A band gap of 2.26 eV, within 0.09 eV, is the target for a search among 11 crystals that contain tin. The calculations use r2SCAN+D3(BJ)-ATM in the unnamed code, one candidate after another. Known values of the mean atomic mass for all candidates:

| candidate | mean atomic mass (u) |
|---|---|
| SnTeS (P4_2mc) | 93 |
| Mg2Sn (antifluorite) | 56 |
| SiGe4Sn (P3m1) | 73 |
| SnSeS (P2/m) | 77 |
| Sn2SeS3 (Cm) | 69 |
| HfSnS4 (P2/m) | 71 |
| Cu3Sn (P6_3/mmc) | 77 |
| ZnSn3O4 (Pmm2) | 61 |
| HfSnO4 (Pmma) | 60 |
| Ba3Ti2SnO9 (P4/mmm) | 51 |
| TaSnS4 (P2/m) | 71 |

Earlier results for crystals that contain tin show that those with a higher mean atomic mass mostly have a smaller band gap. This guides the choice among the candidates.

1. Starting with ZnSn3O4, the result is 0.67 eV.
2. Too low, so the search moves to a lower mean atomic mass. The choice is Ba3Ti2SnO9, with 51 u, which gives 2.21 eV.

Its result meets the target of 2.26 eV within the tolerance, and the search among the crystals ends.